Finding the pressure that gives Al5GaAs3P3 (P3m1) a chosen mean nearest-neighbour distance

Calculations with r2SCAN in the unnamed code are used to find the pressure at which the mean nearest-neighbour distance of Al5GaAs3P3 (P3m1) comes to 2.386 Å, within 0.002 Å. Only the settings 0, 1, 2 and 4 GPa are available for runs.

The first run, at 0 GPa, gives 2.396 Å. It is known that pressure usually brings the atoms closer together. As the value obtained so far is too high, the search moves to 2 GPa, and the result there is 2.378 Å.

A straight line through the last two runs reaches the target at about 1.1 GPa. The nearest available setting is 1 GPa, which gives 2.387 Å. This meets the target of 2.386 Å within the tolerance, and no further runs are needed.